**Picking one of the crystals of space group F222 by its density of states near the Fermi level**

The task is to find which of 11 crystals of space group F222 has a density of states near the Fermi level of 0.329 states/eV per atom, within 0.003 states/eV per atom. The density of states near the Fermi level is calculated one candidate at a time with PBE in GPAW. The crystal structures themselves had been relaxed beforehand with a different method, PBEsol. What we did know from the start is the mean atomic mass of each crystal:

| candidate | mean atomic mass (u) |
|---|---|
| CuAuHg2Si2 | 120 |
| ScNbSn4 | 102 |
| HfTiSi4 | 56 |
| TiNbSi4 | 42 |
| ScNbGa4 | 69 |
| ScNbGe4 | 71 |
| TiSiGe | 50 |
| HfTiSi2Ge2 | 71 |
| ScNbSi4 | 42 |
| TiWSi2Ge2 | 72 |
| TiVSi4 | 35 |

A helpful pattern from earlier work on crystals of space group F222 is that those with a higher mean atomic mass mostly have a higher density of states near the Fermi level. We can use that to decide which candidate to try.

1. For the first run I took HfTiSi2Ge2, and the result is 0.346 states/eV per atom.
2. This is more than the target, which points toward a lower mean atomic mass. ScNbGa4, with 69 u, gives 0.708 states/eV per atom.
3. This time the rule of thumb failed: ScNbGa4 ended up further from the target. Clearly there is more to it than the mean atomic mass, but the search continues. Because the result is too high, TiVSi4 is calculated next. Its mean atomic mass of 35 u is lower, and it yields 0.328 states/eV per atom.

This crystal is the answer, since its result is within the tolerance of the target.